Matching an ionisation energy within films that contain scandium

We search 9 films that contain scandium for an ionisation energy of 4.808 eV within 0.100 eV, running r2SCAN+D3(BJ) in the unnamed code for one candidate after another. For each candidate, the band gap is already known from previous calculations:

```
candidate         crystal structure                     film  band gap (eV)
ScGa2N3(110)                      –  10 Å, Sc at the surface           1.46
ScInCdO4(11-20)                 R3m                    8.5 Å           2.02
ScGaCu2O4(11-20)              P-3m1                    4.6 Å           1.07
ScAl2InN4(11-20)               P3m1                    5.0 Å           1.50
ScInN2(11-20)                  R-3m                    8.2 Å           0.31
LaScO3(100)                    Pnma                    8.6 Å           4.06
ScN(001)                  rock salt                    4.5 Å           0.86
Y2ScAlO6(11-20)               P-6m2                    5.3 Å           3.46
ScTaO4(010)                    P2/c                   11.3 Å           4.54
```

Among films that contain scandium, a larger band gap has mostly gone with a higher ionisation energy in earlier results. The search uses this to pick candidates. We start with ScInCdO4(11-20). Its ionisation energy comes out as 5.645 eV. Above the target, so the search turns to a smaller band gap. ScGaCu2O4(11-20), at 1.07 eV, yields 4.302 eV. The last two results, on a straight line, reach the target at a band gap of about 1.43 eV. We take ScGa2N3(110) (1.46 eV), the nearest remaining, and get 3.256 eV. Contrary to the rule of thumb, ScGa2N3(110) moved the result away from the target. The band gap alone does not decide. Since the value is too low, we choose ScAl2InN4(11-20), whose band gap is larger at 1.50 eV. The result is 4.856 eV. This is the crystal the search was looking for.